Among 10 crystals that contain sodium, one with a band gap of 2.83 eV, within 0.20 eV, is sought. Calculations use r2SCAN0 in VASP, for one candidate at a time. All structures were first relaxed with r2SCAN. The calculations here used those structures.

Each candidate is listed below with its known mean atomic mass.

```
candidate   structure  mean atomic mass (u)
NaAg3Ge2S6         P1                 57.02
BaNaTiBiO6      F-43m                 51.32
CsNaNb2O6      P4/mmm                 43.77
NaV2O5           Pmmn                 25.61
Na2SiO3        Cmc2_1                 20.34
NaTlSe2          R-3m                 96.33
Na2VO3         Cmc2_1                 24.15
NaV2O5           Cmcm                 25.61
Na2GeO3        Cmc2_1                 27.77
Na3AgGe2S6         P1                 42.87
```

In earlier results for crystals that contain sodium, the mean atomic mass and the band gap mostly move in opposite directions. A higher mean atomic mass thus points to a smaller band gap. This guides the choice.

We start with Na3AgGe2S6. The calculated band gap is 3.63 eV.

Since the result is too high, BaNaTiBiO6 comes next. Its mean atomic mass of 51.32 u is higher. The calculation gives 3.18 eV.

A linear estimate from the last two results points to a mean atomic mass near 57.89 u. The closest remaining candidate is NaAg3Ge2S6 (57.02 u). Its result is 3.05 eV.

This lies above the target. We therefore try NaTlSe2, whose mean atomic mass is higher, at 96.33 u. Its result is 1.61 eV.

No crystal was found. The window for the mean atomic mass was 57.02 u to 96.33 u. This window follows from the data and from the rule behind the search. None of the untried candidates falls inside it. The closest result was 3.05 eV, for NaAg3Ge2S6.